Among films with (11-20) faces: a crystal with a specified density of states near the Fermi level

The aim is to find, among 14 films with (11-20) faces, one with a density of states near the Fermi level of 0.16 states/eV per atom, to within 0.04 states/eV per atom. The density of states near the Fermi level is calculated with PBEsol in GPAW, one candidate at a time.

The table sets out the mean nearest-neighbour distance of every candidate, as known from earlier calculations.

```
candidate          crystal structure                     film  mean nearest-neighbour distance (Å)
Co2NiSi6(11-20)                P-3m1                    7.5 Å                               2.2946
Na3N(11-20)                   P6/mmm                    8.9 Å                               2.3662
TaNb3Mo2(11-20)                P-3m1                    6.8 Å                               2.7335
CaAlSi(11-20)                      –  10 Å, Ca at the surface                               2.6782
ZnCuTeS(11-20)                   R3m                    5.7 Å                               2.3014
ZrHfSe4(11-20)                  R-3m                    7.4 Å                               2.6241
MoP(11-20)                   WC type                   11.2 Å                               2.4090
IrRu(11-20)                     R-3m                    8.1 Å                               2.5711
SrZrPI(11-20)                    R3m                    4.0 Å                               2.7085
AlInCO(11-20)                   P3m1                    8.5 Å                               1.9402
Al2Ga2PdGe(11-20)                R3m                    6.4 Å                               2.5359
AuPd(11-20)                        –   8 Å, Au at the surface                               2.7018
Hf3Ta2W5C5(11-20)                  –   8 Å, Ta at the surface                               2.1001
AlB2(11-20)                   P6/mmm                    7.5 Å                               1.9099
```

Earlier results suggest that, within films with (11-20) faces, the density of states near the Fermi level is mostly higher where the mean nearest-neighbour distance is larger. This informs the next choice.

A first calculation, for Hf3Ta2W5C5(11-20), gives 0.60 states/eV per atom. Too high, so the search moves to a smaller mean nearest-neighbour distance and takes AlB2(11-20), with 1.9099 Å. The result is 0.18 states/eV per atom. The search ends with this crystal, which meets the target after two runs.